The question addressed here is at which strain along [010] under uniaxial stress the volume per atom of AlGa3O6 (Cm) comes to 10.13 Å³ within 0.01 Å³. Calculations with PBEsol in VASP 6.6.1 provide the answer. Runs can be carried out at -2, -1, 0, +1 and +2 %, and at no other setting.

At 0 %, the initial run gives 10.23 Å³.
It is known that stretching a crystal usually gives it more volume. As the result so far is too high, the search moves to −1 %, where the value is 10.18 Å³.
The last two runs, joined by a straight line, point to roughly −2.0 %. At −2 %, the closest setting that can be used, the result is 10.13 Å³.
This value lies within the tolerance of the target, so the search stops here.